The minimum direct gap of MgZn2O3 (P-3m1) should reach 1.822 eV, within 0.010 eV. The biaxial strain in the (0001) plane needed for this is found by PBEsol calculations in Quantum ESPRESSO. Results can be obtained for 0, +1.5, +3 and +4.5 %, but not for intermediate or other settings.

The run at +4.5 % comes first and gives 1.642 eV.

With the value of the first run too low at the extreme setting, the search can proceed in one direction only. It continues with +1.5 %, giving 1.818 eV. This satisfies the target within tolerance, and the search ends.